ZnS (zinc blende): adjusting the biaxial strain in the (001) plane to obtain a set volume per atom

I wanted to know at which biaxial strain in the (001) plane the volume per atom of ZnS (zinc blende) would come to 18.920 Å³, within 0.020 Å³. This was worked out with PBEsol+D3 calculations in SIESTA. Because runs were possible at -1, 0, +1 and +2 % only, the search was restricted to this set of settings.

I started at 0 %, which gave 19.068 Å³. At this point the value was too high. From physics, stretching a crystal usually gives it more volume. Following this, -1 % was run next and gave 18.926 Å³. This was within the tolerance of the target, so the search ended.